Calculations with r2SCAN+D3(BJ)-ATM (unnamed code) are used to find the biaxial strain in the (001) plane that brings the density of Al2O3 (Pna2_1) to 3.701 g/cm³, within 0.010 g/cm³. Calculations are available only at the following settings: -2, -1, 0, +1 and +2 %.

At 0 %, the initial calculation yields 3.794 g/cm³. The current value is too high. Since stretching a crystal usually lowers its density, the next run uses +2 % and gives 3.697 g/cm³. This lies within the tolerance, and the search ends.